For AlB2AsP2 (I-4m2) we set out to find the strain along [001] under uniaxial stress at which its volume per atom reaches 14.731 Å³, within 0.006 Å³, by calculation with LDA in CP2K. The set of settings we were able to run comprises 0, +0.5, +1 and +1.5 % and nothing else.

Our starting point was 0 %, where the calculation gave 14.621 Å³. Since stretching a crystal usually gives it more volume, and the value found so far was too low, the search shifted to +0.5 %, where the result was 14.659 Å³.

A linear estimate from the latest two points places the target at roughly +1.45 %, and the run at the nearest setting, +1.5 %, returned 14.735 Å³. This lies within the tolerance, so the search ended here after three runs.